Change in volume per atom across point defects in crystals that contain tungsten: locating a target value

Among 11 point defects in crystals that contain tungsten, we seek one whose change in volume per atom is -0.42 % within 0.10 %, calculating candidates one by one with SevenNet-l3i5+D3(BJ) in SevenNet.

The following table collects the distance to the site's neighbours of each candidate from earlier calculations.

| candidate | crystal structure | defect | mean distance to neighbours (Å) |
|---|---|---|---|
| WS2 | P6_3/mmc | Er-doped, cell of 24 atoms | 2.55 |
| WSe2 | P6_3/mmc | Cl-doped, cell of 24 atoms | 2.51 |
| WMoSe2S2 | P-6m2 | As-doped, cell of 24 atoms | 2.52 |
| WTeSe | P3m1 | 8.33% Bi | 2.84 |
| WMoTeSe3 | P3m1 | S-doped, cell of 24 atoms | 2.43 |
| WSeS | P-6m2 | Te-doped, cell of 48 atoms | 2.71 |
| W2Se3S | P3m1 | Br-doped, cell of 24 atoms | 2.58 |
| WMo3Se4S4 | R3m | P-doped, cell of 24 atoms | 2.41 |
| W4SeS7 | P3m1 | 3.57% Cl | 2.48 |
| W2Mo2Te3S5 | P3m1 | Sb-doped, cell of 36 atoms | 2.79 |
| W2TeS3 | R3m | Ga-doped, cell of 24 atoms | 2.61 |

Within point defects in crystals that contain tungsten, those with a larger distance to the site's neighbours have mostly shown a larger change in volume per atom in earlier results, and the selection follows this rule.

The search opens with W4SeS7 with 3.57% Cl, at 0.28 %.

A value that is too high calls for a smaller distance to the site's neighbours, so P-doped WMo3Se4S4, whose distance to the site's neighbours is 2.41 Å, is calculated next, giving -0.49 %.

With this result the crystal sought is found, and no further candidates are examined.